# Lattice parameter a among crystals of space group P31m

The task is to find, among 9 crystals of space group P31m, a crystal whose lattice parameter a is 7.0495 Å to within 0.0700 Å. The lattice parameter a is computed with PBEsol in SIESTA 5.4.2, one crystal after another.

The following table gives the known mean atomic mass of each candidate.

```
candidate    mean atomic mass (u)
Si5GeC6                     23.76
MgZn2Cd3O6                  49.02
Mg3Si2GeN6                  23.81
Mg3Si2GeSb6                 77.69
Si9GeSn2                    46.90
Al6P5N                      27.56
Mg3Si2GeAs6                 54.27
MgZn3Cd2O6                  45.10
Mg3Si2GeP6                  32.30
```

Previous results for crystals of space group P31m indicate that the lattice parameter a is mostly larger when the mean atomic mass is higher. That helps us choose among the candidates.

For Mg3Si2GeSb6, the first crystal we calculate, the lattice parameter a is 7.6428 Å. The value exceeds the target, so Mg3Si2GeAs6, with a lower mean atomic mass of 54.27 u, comes next and gives 7.0959 Å. This crystal matches the target of 7.0495 Å, and the search ends after two runs.